## Screening crystals of space group C2/m that contain platinum for a chosen mean nearest-neighbour distance

Runs with MACE-MPA-0 in MACE 0.3.16 are used to find a crystal with a mean nearest-neighbour distance of 2.4955 Å, within 0.0100 Å. There are 16 crystals of space group C2/m that contain platinum to choose from, and they are calculated one at a time.

The candidates and their known mean atomic mass are listed below.

```
candidate    mean atomic mass (u)
CoNi2Pt                        93
FeCoPt                        103
Ni2PdPt                       105
NiCu2Pt                        95
Fe3Ni2AgPt6                   130
FePt3                         160
Pt3Sn4                        151
Mn3Ni8Pt                       69
CoPt2Rh                       138
PdPt4                         177
MnPt3O8                        64
Co3Ni8Pt                       70
MnNi2Pt                        92
Co3Ni3Pt2                      93
Fe2Pt                         102
Pd3Pt2                        142
```

Within crystals of space group C2/m that contain platinum, the mean nearest-neighbour distance is mostly larger where the mean atomic mass is higher. This rule from earlier results directs the search.

Candidate 1 is Fe3Ni2AgPt6, with a mean nearest-neighbour distance of 2.6682 Å.

The target is lower than this. A lower mean atomic mass is needed. NiCu2Pt, with 95 u, yields 2.5640 Å.

By a straight line through the last two points, the target lies near a mean atomic mass of 72 u. Of the candidates left, Co3Ni8Pt is closest, with 70 u. It yields 2.4941 Å.

This is within the tolerance. This crystal is the one sought.